For Ge (diamond), the ionisation energy depends on the thickness of a hydrogen-capped film with (110) faces. Using PBE in GPAW 26.7.0, we search for the thickness of a hydrogen-capped film with (110) faces that gives 4.64 eV, within 0.02 eV. Consider only 6.1, 10.2, 14.3 and 18.3 Å, since runs at any other setting are not possible here.

Start with 18.3 Å. The result is 4.32 eV. The first value is too low, and it was obtained at an end of the range. Only one direction is left. Setting 10.2 Å gives 4.42 eV. The change was in the right direction but insufficient. Continuing to 6.1 Å gives 4.64 eV. Since this agrees with the target 4.64 eV within the tolerance, the search stops here.